Calculations with HSE06+D3 in VASP show at which pressure the maximum zone-centre phonon frequency without LO shift of CO2 (Pnma) comes to 2496.7 cm⁻¹, within 1.0 cm⁻¹. The available settings are 0, 1, 2, 3 and 4 GPa. No others can be used.

The search begins at 0 GPa, with a result of 2479.1 cm⁻¹. The search started from an extreme setting. That run gave a value that was too low. All remaining settings therefore lie on one side. The next choice was 2 GPa, which gave 2491.5 cm⁻¹. The last two runs suggest, on a straight line, about 2.8 GPa. So the next run is at 3 GPa, the nearest setting. It gives 2496.7 cm⁻¹. The value falls within the tolerance. The search took three runs in all.